Target longitudinal speed of sound among crystals of two elements

r2SCAN+D3(BJ)-ATM calculations in the unnamed code, one candidate at a time, seek a longitudinal speed of sound of 10.845 km/s (within 0.300 km/s) among 13 crystals of two elements. The mean nearest-neighbour distance of each candidate is known from earlier calculations:

| candidate | structure | mean nearest-neighbour distance (Å) |
|---|---|---|
| ZrC | rock salt | 2.35 |
| InP | zinc blende | 2.55 |
| SiSn | wurtzite | 2.59 |
| SiO2 | rutile | 1.76 |
| InSb | zinc blende | 2.83 |
| SiSn | Pmm2 | 2.55 |
| RuSe2 | Pa-3 | 2.47 |
| SiSn | NiAs type | 2.81 |
| GeO2 | rutile | 1.88 |
| Al2O3 | R-3c | 1.85 |
| InSe | rock salt | 2.92 |
| SiSn | rock salt | 2.80 |
| InAs | zinc blende | 2.63 |

Earlier results for crystals of two elements show that a larger mean nearest-neighbour distance mostly goes with a lower longitudinal speed of sound. This guides the choice among the candidates.

For InSe, the first candidate, the longitudinal speed of sound is 3.536 km/s. The result is too low, so GeO2 follows, with a smaller mean nearest-neighbour distance of 1.88 Å. It yields 8.542 km/s. This is too low, so a crystal with a smaller mean nearest-neighbour distance comes next: SiO2, with 1.76 Å. It gives 12.032 km/s. A straight line through the last two results puts the target at a mean nearest-neighbour distance of about 1.80 Å. Of those left, Al2O3 comes nearest (1.85 Å) and gives 10.980 km/s. This crystal meets the target 10.845 km/s within the tolerance and ends the search after four runs.